The task is to find, among 12 crystals that contain oxygen, a crystal whose density is 8.98 g/cm³ within 0.10 g/cm³. Calculations with PET-OMat-S in UPET 0.3.1 treat one candidate after another.

For every candidate, the mean atomic mass is known in advance:

```
candidate,structure,mean atomic mass (u)
Ca2TiVO6,P4/mmm,27.5
Zn2AlGa2InO8,Pm,38.6
TaFeO4,P2/c,50.1
Ba2MnO3,C2/c,62.9
Ta3NbO10,Cm,56.8
CrWMo2O12,P1,38.7
ZnSnO2,Imma,54.0
TiRuBi2O6,R-3,66.3
Ti2NbVO8,Immm,30.6
MnPd6O8,Fm-3m,54.8
Sr2ZrSnO6,P4/mmm,48.1
Cr2TlBiO6,Pmm2,61.3
```

The choice of candidate follows a pattern seen earlier for crystals that contain oxygen. Where the mean atomic mass is higher, the density is mostly higher as well.

We begin with Ba2MnO3. Its density comes out as 5.51 g/cm³.

The last value is too low. A higher mean atomic mass points to TiRuBi2O6, at 66.3 u, which gives 8.91 g/cm³.

With a value this close to the target of 8.98 g/cm³, this crystal is the answer, found after two runs.